Which of 10 crystals of space group Pm that contain nitrogen has a bulk modulus of 85.87 GPa within 7.00 GPa? To answer this, candidates were calculated one after another using PET-OMat-S as implemented in UPET 0.3.1. The following table lists, for each candidate, the formation energy established in earlier calculations.

| candidate | formation energy (eV/atom) |
|---|---|
| ZrZnAl2N4 | -1.107 |
| AlIn2AsN4 | -0.097 |
| AlGaAsN | -0.421 |
| Al3BP2N2 | -0.702 |
| ZrSi2GeSn2N8 | -0.438 |
| TaNbN2 | -1.119 |
| Ta7NbC2N2 | -0.744 |
| Al3As3N8 | -0.156 |
| GaIn3As2N2 | 0.011 |
| Zr5HfC2N4 | -1.565 |

Earlier results for crystals of space group Pm that contain nitrogen show that those with a higher formation energy mostly have a lower bulk modulus, and this trend was used to guide the choice of candidates.

1. The calculation for Ta7NbC2N2, the first candidate, gives 242.83 GPa.
2. Being above the target, this result points to a higher formation energy. GaIn3As2N2, with 0.011 eV/atom, was therefore calculated next and gives 75.64 GPa.
3. From the last two results, a linear estimate gives a formation energy of approximately -0.035 eV/atom. Among the candidates not yet calculated, AlIn2AsN4 (-0.097 eV/atom) is nearest, and its value is 108.75 GPa.

Although the rule guiding the search, combined with the results of three runs, indicates that the desired crystal should have a formation energy of between -0.097 eV/atom and 0.011 eV/atom, none of the candidates still to be tried lies in that range, and the search therefore ends here. The value closest to the target of 85.87 GPa was 75.64 GPa, for GaIn3As2N2.